Our aim was to tune the biaxial strain in the (0001) plane until the volume per atom of TiCoGe (P-62m) came within 0.01 Å³ of 13.86 Å³. All runs were done in MACE with MACE-MPA-0. The calculations could be done at -0.8, 0, +0.8 and +1.6 % only.

At 0 %, the result is 13.77 Å³.
So far the value is too low. We know that stretching a crystal usually gives it more volume, so the next step was +1.6 %, which gave 13.94 Å³.
A linear estimate based on the last two runs gives about +0.85 %. We ran +0.8 %, as close to that as possible, and obtained 13.86 Å³.
We stopped here, since this result is within the tolerance. In total the search took three runs.